The search covers 13 crystals of three elements, and ends when a candidate with a minimum direct gap of 3.918 eV, within 0.200 eV, is found. Each PBEsol+D3(BJ) calculation is done in GPAW. These calculations start from structures that had already been relaxed with r2SCAN.

Each candidate's mean atomic mass is available beforehand and is given in the table.

| candidate | structure | mean atomic mass (u) |
|---|---|---|
| GaAlN2 | I-42d | 31.2 |
| Ga4SbP3 | P-43m | 61.7 |
| GaAlN2 | P-4m2 | 31.2 |
| ZnAl2O4 | spinel | 26.2 |
| Si3SnO8 | P-4m2 | 27.6 |
| ZnCO3 | R-3c | 25.1 |
| Ga4SnSe7 | Pc | 79.2 |
| MgBe3O4 | I-42m | 14.4 |
| Li3Cu5O4 | C2 | 33.5 |
| Cu2HgI4 | P-42m | 119.3 |
| MgZnO2 | P3m1 | 30.4 |
| Mg2TeSe | I-42d | 63.8 |
| NaIO4 | I4_1/a | 35.6 |

For crystals of three elements, previous results suggest that the minimum direct gap is mostly smaller when the mean atomic mass is higher, and the candidates are chosen with this in mind.

The first candidate is Ga4SbP3, with a minimum direct gap of 0.387 eV. Too low, so ZnCO3 is chosen next for its lower mean atomic mass of 25.1 u. Its result is 4.577 eV. Too high, so NaIO4 is chosen next for its higher mean atomic mass of 35.6 u. Its result is 2.276 eV. A straight line through the last two results puts the target at a mean atomic mass of about 28.1 u. Of the candidates left, Si3SnO8 comes nearest (27.6 u), and it gives 3.658 eV. The last two results, joined by a straight line, reach the target at a mean atomic mass of approximately 26.1 u. The next candidate is therefore ZnAl2O4 (26.2 u), giving 3.997 eV. With this result the crystal sought has been found, and the search ends.